The question was at which strain along [1-100] under uniaxial stress the band gap of Al2O3 (R-3c) came to 6.47 eV, within 0.02 eV. This was answered by EV93 calculations in VASP. Structures used here came from an earlier relaxation with r2SCAN. Runs were possible only at -1.5, 0, +1.5 and +3 %.

Run 1 was made at +3 % and gave 6.29 eV. The first run had used a setting at one end of the range, and its result was too low. Only settings on one side were left, so 0 % came next. It gave 6.63 eV. From a straight line through the last two points, the target lay at about +1.4 %. At +1.5 %, the nearest available setting, the result was 6.47 eV. That met the target within the tolerance. The search was closed after three runs.

The table below records every run, in the order in which it was carried out.

<table>
<tr><th>strain (%)</th><th>band gap (eV)</th></tr>
<tr><td>3</td><td>6.29</td></tr>
<tr><td>0</td><td>6.63</td></tr>
<tr><td>1.5</td><td>6.47</td></tr>
</table>